## Searching among crystals of space group R-3m for a crystal with a chosen elastic constant C13

Which of 12 crystals of space group R-3m has an elastic constant C13 of 48.8 GPa, to within 4.0 GPa? The elastic constant C13 is calculated for one candidate after another with PET-OMat-S in UPET.

Each candidate's volume per atom, taken from earlier calculations, appears in the following table.

| candidate | volume per atom (Å³) |
|---|---|
| GaTlCo4Re2 | 13.7 |
| Cd4SnSe3S2 | 23.4 |
| Cs4NbBiBr12 | 41.9 |
| InBiTe2 | 35.0 |
| FeCo2Pd4 | 13.8 |
| Li2Cr3SeO8 | 10.8 |
| CrAgSe2 | 20.2 |
| CoNiRu2 | 12.4 |
| NbSnH4 | 9.1 |
| LuTlSe2 | 28.5 |
| HfNbSi2 | 18.1 |
| Ti4VC5 | 9.9 |

Guiding the choice is a rule from earlier results for crystals of space group R-3m: as volume per atom rises, elastic constant C13 mostly falls.

The first candidate is HfNbSi2, with an elastic constant C13 of 114.2 GPa. Since the result is too high, LuTlSe2 is chosen next for its larger volume per atom of 28.5 Å³, and it gives 26.2 GPa. Next, Cd4SnSe3S2 is chosen, since its volume per atom of 23.4 Å³ lies nearest to the 25.8 Å³ given by a straight line through the last two results. It gives 43.0 GPa. Joining the last two results by a straight line gives a volume per atom of about 21.6 Å³. CrAgSe2, with 20.2 Å³, is nearest among those left and yields 49.1 GPa. That matches 48.8 GPa closely enough, so the search stops after four runs.